The target is a lattice parameter a of 3.979 Å for CoNi2Si6 (Immm), within 0.010 Å. The setting to vary is the share of Si replaced by Ge. Each run uses PBE in VASP. Only the following settings can be computed: 0, 33.3, 50, 83.3 and 100 %.

A run at 50 % comes first. It returns 3.943 Å. Too low. A single run cannot show the direction. The next run is at 83.3 %. It yields 4.010 Å. No available setting meets the target of 3.979 Å. It falls between the results for 50 % and 83.3 %. These two settings are neighbours. Neither is close enough. The nearer one is 83.3 % at 4.010 Å. Linear interpolation puts the target near 68 %.